Out of 8 films with (11-20) faces that contain antimony, which one has an ionisation energy of 3.893 eV within 0.040 eV? Candidates are calculated one at a time with r2SCAN in VASP 6.6.1 to answer this. Here are the values of band gap for the candidates, all from earlier calculations:

| candidate | crystal structure | film | band gap (eV) |
|---|---|---|---|
| SrHfSb2(11-20) | R-3m | 8.4 Å | 0.364 |
| SbAs(11-20) | R3m | 10.1 Å | 0.248 |
| Ga4BSb2As3(11-20) | R3m | 4.0 Å | 1.542 |
| AlGa2In2Sb5(11-20) | R3m | 4.5 Å | 1.369 |
| GaHgSbTe(11-20) | R3m | 11.1 Å | 0.869 |
| In5Sb2P3(11-20) | R3m | 8.7 Å | 1.294 |
| Al5SbAs3P(11-20) | R3m | 4.0 Å | 2.252 |
| CsSbF6(11-20) | R-3 | 11.3 Å | 6.221 |

Earlier results for films with (11-20) faces that contain antimony show that those with a larger band gap mostly have a higher ionisation energy, which helps guide the choice of the next candidate.

For the first candidate, Ga4BSb2As3(11-20), the calculated ionisation energy is 5.306 eV. That is too high, so the next candidate should have a band gap that is smaller: SrHfSb2(11-20), with 0.364 eV. It gives 3.881 eV. This is the crystal we were looking for, so the search stops here.